Which of 10 crystals that contain germanium has a band gap of 0.20 eV, within 0.03 eV? The band gap is calculated with rVV10 in the unnamed code, one candidate at a time.

The table below lists the candidates together with their formation energy, as obtained in earlier calculations.

| candidate | formation energy (eV/atom) |
|---|---|
| CdGePb2O4 (I4mm) | -1.09 |
| ScGeSnSbSe5 (P3m1) | -0.68 |
| GeTe (NiAs type) | -0.05 |
| Si4GeC3 (P3m1) | 0.05 |
| Ge4Sn4TeSe7 (Pm) | -0.33 |
| Si4Ge4Pb3C3 (R3m) | 0.49 |
| WGeSe2S2 (Cm) | -0.36 |
| GeSnSb4Te8 (R-3m) | -0.15 |
| Ge4Te3S (Pm) | -0.16 |
| MgSiGe2O5 (P3m1) | -1.65 |

Earlier results for crystals that contain germanium show that those with a higher formation energy mostly have a smaller band gap, and this guides the choice among the candidates.

The first calculation, for CdGePb2O4, yields 0.78 eV. Since the value is too high, the next candidate should have a higher formation energy. Si4GeC3, with 0.05 eV/atom, gives 0.00 eV. Linear estimation gives a formation energy of about -0.24 eV/atom for the target. Among the candidates left, Ge4Te3S lies nearest at -0.16 eV/atom, and its result is 0.39 eV. A linear estimate from the last two results gives a formation energy of about -0.06 eV/atom. GeTe is nearest among those left. Its formation energy is -0.05 eV/atom, and it gives 0.00 eV. The result falls short of the target, and the search turns to a lower formation energy. The choice is GeSnSb4Te8, at -0.15 eV/atom, which yields 0.19 eV. This crystal fulfils the requirement, and no further candidates need to be examined.